Locating the pressure at which Ca4SbBr2N (I-4m2) attains a given mean nearest-neighbour distance

At which pressure does the mean nearest-neighbour distance of Ca4SbBr2N (I-4m2) come to 2.63 Å, to within 0.01 Å? This question is addressed through PBEsol calculations carried out in VASP. The available settings are limited to 0, 1, 2, 3 and 4 GPa, and calculations at intermediate values are not possible.

The initial run was made at 0 GPa and produced 2.69 Å.

The value obtained so far is too high. Since pressure usually brings the atoms closer together, the next run was made at 2 GPa, which gives 2.66 Å.

A straight line through the last two runs reaches the target at about 4.0 GPa. The nearest available setting is 4 GPa, which gave 2.63 Å.

The search is therefore complete, having required three runs in total.

All of the runs discussed in this section are collected below in chronological order.

```
pressure (GPa)	mean nearest-neighbour distance (Å)
0	2.69
2	2.66
4	2.63
```